Effect of strain along [100] under uniaxial stress on the volume per atom of WMoO6 (P4/n)

Goal: find the strain along [100] under uniaxial stress at which WMoO6 (P4/n) has a volume per atom of 14.200 Å³, within 0.020 Å³. We use PET-OMat-S calculations in UPET. Values are available at -2, -1, 0, +1 and +2 %. Other settings have no entries.

Run 1 is at 0 %. The result is 14.113 Å³. Because stretching a crystal usually gives it more volume, a value that is too low calls for a move to +1 %. The run with +1 % gives 14.209 Å³. This matches the target of 14.200 Å³ within the tolerance. The search stops after two runs.